**Selecting from crystals that contain vanadium by degree of spin polarisation near the Fermi level**

The task is to find, among 11 crystals that contain vanadium, the one with a degree of spin polarisation near the Fermi level of 29.64 % within 3.00 %. Calculations with PBEsol in FLEUR treat the candidates one by one. The calculations use crystal structures relaxed beforehand with another method, r2SCAN. The following table lists the mean atomic mass of each candidate, which is already known.

| candidate | mean atomic mass (u) |
|---|---|
| NbVO4 (Cmmm) | 34.64 |
| VRh2Sn (I4/mmm) | 93.87 |
| MgVN2 (P3m1) | 25.82 |
| VPt4Ge (P-6m2) | 150.65 |
| VCu8 (I4/mmm) | 62.15 |
| HfNbV2N4 (P4/mmm) | 53.66 |
| VAg8 (I4/mmm) | 101.54 |
| VPb2O4 (I4/mmm) | 75.62 |
| Hf3V2N5 (Immm) | 70.74 |
| VO2 (rutile) | 27.65 |
| Cs2NaVCl6 (Fm-3m) | 55.25 |

Among crystals that contain vanadium, a higher mean atomic mass mostly goes with a lower degree of spin polarisation near the Fermi level, according to earlier results. The search uses this to choose candidates. VPb2O4 comes first and gives 86.02 %. Too high. A candidate with a higher mean atomic mass follows, namely VPt4Ge at 150.65 u, and yields 30.40 %. This crystal meets the target of 29.64 %, so no further candidate follows.